Worked example: tuning the distance to the site's neighbours of InSb (wurtzite) through the share of In replaced by Pb

Suppose we need InSb (wurtzite) with a distance to the site's neighbours of 3.0135 Å, within 0.0040 Å. Which share of In replaced by Pb achieves this? Calculations with PBE in CP2K will tell. Calculations are available only at the following settings: 0, 5.56, 12.5 and 25 %.

The first run, at 0 %, gives 2.8826 Å. Our first choice was an extreme setting, and it produced a value that is too low. Only one side of the range is left to search. Running 12.5 % gives 3.0246 Å. With the target between the values for 0 % and 12.5 %, we choose 5.56 % in between and find 3.0147 Å. The search ends at 5.56 % with 3.0147 Å, after three runs. By interpolation, the setting for exactly 3.0135 Å is about 5.51 %.